Which pressure brings the lattice parameter a of SiGeO4 (P-6m2) to a set value?

For SiGeO4 (P-6m2), find the pressure that gives a lattice parameter a of 5.387 Å, to within 0.005 Å. You compute each setting with PET-OMAD-S in UPET 0.3.1. You can run the calculation only at 0, 2, 4 and 8 GPa.

Run one uses 2 GPa and returns 5.409 Å. The current value is too high. From physics we know that pressure usually shortens the lattice parameters, so 8 GPa is the sensible next choice. It yields 5.338 Å.

Drawing a straight line through the last two results puts the target near 3.9 GPa. The run at 4 GPa, the nearest setting, gives 5.384 Å. The value is within the tolerance, and the search ends after three runs.

The following table gathers the runs described above, in the order in which they ran.

```
pressure (GPa)  a (Å)
2               5.409
8               5.338
4               5.384
```